Adjustment of the mean nearest-neighbour distance of BaLi4MgSi2 (Pmm2) by variation of the biaxial strain in the (100) plane

It is to be determined at which biaxial strain in the (100) plane a mean nearest-neighbour distance of 2.646 Å ± 0.002 Å is obtained for BaLi4MgSi2 (Pmm2). LDA calculations are run in SIESTA 5.4.2 for this. No settings other than -3.6, -2.4, -1.2 and 0 % are accessible for the runs.

First, 0 % is tried. This gives 2.682 Å.

It is known that stretching a crystal usually moves its atoms apart. With the current value too high, the search was therefore moved to -2.4 %, which gave 2.664 Å.

Since the last step was in the right direction but too small, -3.6 % is calculated next, yielding 2.645 Å.

With this, the target of 2.646 Å is met within the tolerance, and the search is ended.

Between the runs, interpolation gives about -3.54 % for exactly 2.646 Å.